# Tuning the density of states near the Fermi level of Si3Ge5Pb2 (I-4m2) by varying the share of Ge replaced by P

This search looked for the share of Ge replaced by P that gave Si3Ge5Pb2 (I-4m2) a density of states near the Fermi level of 0.290 states/eV per atom, within 0.008 states/eV per atom. The density of states near the Fermi level was calculated with PBEsol, using the unnamed plane-wave code. Runs were possible only at the settings 0, 4, 10 and 20 %, so the calculations were limited to these values.

The first setting tried was 4 %, and the result was 0.155 states/eV per atom.

The value was below the target. Since one run could not show the direction, a second run was made at 0 %, which gave 0.129 states/eV per atom.

From a straight line through the two most recent runs, the target lay at about 24.8 %. The next run was made at 20 %, the nearest available setting, and gave 0.284 states/eV per atom.

This met the target: at 20 %, the value was 0.284 states/eV per atom, after three runs in total.

For reference, the runs from this section were collected in the following table in the order they were made.

```json
[
  {"share replaced (%)": 4, "DOS within 0.4 eV of the Fermi level (states/eV per atom)": 0.155},
  {"share replaced (%)": 0, "DOS within 0.4 eV of the Fermi level (states/eV per atom)": 0.129},
  {"share replaced (%)": 20, "DOS within 0.4 eV of the Fermi level (states/eV per atom)": 0.284}
]
```